### Search over strain along [100] under uniaxial stress for the target mean nearest-neighbour distance of RuB4 (Pnnm)

Runs with PBE in VASP determine at which strain along [100] under uniaxial stress the mean nearest-neighbour distance of RuB4 (Pnnm) equals 1.8107 Å, within 0.0007 Å. We can run calculations only at -2.4, -1.2, 0, +1.2 and +2.4 %.

Starting at 0 %, the calculation gives 1.8034 Å.

The current result is too low, and stretching a crystal usually moves its atoms apart. The next run therefore uses +2.4 % and yields 1.8110 Å. This value falls within the tolerance, and the search concludes.